Candidates for a given maximum zone-centre phonon frequency without LO shift among crystals of space group P3m1

The question addressed is which of 9 crystals of space group P3m1 has a maximum zone-centre phonon frequency without LO shift of 211.7 cm⁻¹, within 10.0 cm⁻¹. The maximum zone-centre phonon frequency without LO shift is calculated one candidate at a time with MACE-MPA-0 in MACE. Values of volume per atom from earlier calculations are given below for each candidate.

\begin{tabular}{lr}
\hline
candidate & volume per atom (Å³) \\
\hline
RuMoSiC & 11.9 \\
ZnGeAsP & 22.0 \\
Zn5PbSe6 & 26.0 \\
GaSnPbH & 21.8 \\
Hf3V2 & 19.1 \\
Ge7Sn2Pb3 & 29.6 \\
Si5Sn & 22.8 \\
Ni3PtRu3Ge4 & 14.2 \\
Mg3Zn2HgO6 & 13.1 \\
\hline
\end{tabular}

In choosing candidates, use is made of earlier results for crystals of space group P3m1, in which a lower maximum zone-centre phonon frequency without LO shift was mostly found where the volume per atom was larger. A first calculation was made for Si5Sn, giving 418.0 cm⁻¹. The last result lies above the target, which points to a crystal with a larger volume per atom. Zn5PbSe6, at 26.0 Å³, produces 216.8 cm⁻¹. The target of 211.7 cm⁻¹ is met by this crystal, so the search is ended here.